## Finding the biaxial strain in the (001) plane at which Cs2Pt3Se2S2 (Fmm2) reaches a target volume per atom

For Cs2Pt3Se2S2 (Fmm2), we look for the biaxial strain in the (001) plane that gives a volume per atom of 27.96 Å³ within 0.04 Å³. Each run is a calculation with PBEsol in VASP. Calculations can be carried out only at the following settings: -2, -1, 0, +1 and +2 %.

We begin at 0 % and obtain 27.51 Å³. Because the current value is too low and stretching a crystal usually gives it more volume, the setting is moved accordingly. The run at +2 % gives 27.97 Å³. This result lies within the tolerance of the target, and the search ends here. If one interpolates between the runs, the value 27.96 Å³ itself corresponds to a setting of about +1.96 %.